### Finding the share of Se replaced by S that gives NbW3Se8 (Pm) its target formation energy

We want the share of Se replaced by S at which the formation energy of NbW3Se8 (Pm) comes to -0.819 eV/atom, give or take 0.020 eV/atom. Calculations with rev-vdW-DF2 in CP2K should tell us. For this study, runs are limited to 0, 12.5, 62.5, 75 and 100 %, with nothing in between.

The first run, at 12.5 %, gives -0.559 eV/atom. Too high so far. One run is not enough to know which way to go, so a second one at 0 % follows, giving -0.521 eV/atom. A linear estimate from the last two points puts the target near 98 %, so we run the closest setting, 100 %, and get -0.906 eV/atom. A straight line through the last two runs reaches the target at about 77 %. The nearest available setting is 75 %, which gives -0.818 eV/atom. Good enough: it is inside the tolerance band around -0.819 eV/atom, so no further runs are needed.